At which pressure does the lattice parameter a of ZnSO4 (F-43m) come to 7.666 Å, within 0.008 Å? I answered this with calculations using PBEsol in Quantum ESPRESSO. Only 0, 1.5, 3, 4.5 and 6 GPa can be used as settings.

Starting at 0 GPa, I obtain 7.800 Å. I found the value to be too high. As pressure usually shortens the lattice parameters, the next setting to try was 3 GPa, and it gave 7.709 Å. Drawing a straight line through the two most recent results puts the target at roughly 4.4 GPa. The nearest setting I can use is 4.5 GPa. It gives 7.669 Å. This falls within the tolerance, which ends the search after three runs.